For Li3Sb (P6_3/mmc), we seek the share of Sb replaced by As that brings the density to 2.439 g/cm³, allowing a deviation of 0.030 g/cm³. The values come from MACE calculations with MACE-MPA-0. Calculations are available at 0, 33.3, 50, 83.3 and 100 % and at no other settings.

We begin at 0 %, where the calculation yields 3.015 g/cm³. The first run was placed at one end of the range of settings, and its result came out too high. Only settings on one side are left to try, so the search moves to 33.3 %, which gives 2.841 g/cm³. That step was in the right direction, though too short. Going on to 50 % gives 2.749 g/cm³. The last step went in the right direction but not far enough, so the next run goes further, to 83.3 %. It gives 2.549 g/cm³. The change was right in direction but too small. A run at 100 %, further along, yields 2.438 g/cm³. That is close enough to the target of 2.439 g/cm³, so no further run is needed.